An elastic constant C33 of 81.7 GPa, with a tolerance of 10.0 GPa, is to be found among 11 crystals of space group P3m1. Each candidate is calculated separately with PET-OMat-S in UPET 0.3.1. The following table lists the previously calculated volume per atom of each candidate.

```
candidate    volume per atom (Å³)
Cd5HgTe4Se2                  34.3
HfSi5C6                      11.4
Ti2Si3C5                     11.6
SiGe2Sn3C2                   20.6
WSnC2                        14.7
ZrWSi                        18.3
Cs3SbAsCl9                   34.5
Sr2SbCl                      40.6
ZnHgTeSe                     30.1
Zn5HgSe2S4                   22.4
AlIn5Sb3As3                  31.9
```

Previous results on crystals of space group P3m1 were used as a guide. For these, a larger volume per atom has mostly been accompanied by a lower elastic constant C33. Sr2SbCl was calculated first and gives 37.8 GPa. This is too low, so a crystal with a smaller volume per atom is taken next: Cd5HgTe4Se2, with a volume per atom of 34.3 Å³. It gives 63.9 GPa. From a straight line through the two most recent results, a volume per atom of about 30.0 Å³ is expected to meet the target. ZnHgTeSe, with 30.1 Å³, is nearest among those left and yields 78.8 GPa. With the target of 81.7 GPa matched within tolerance, the search ends at this crystal after three runs.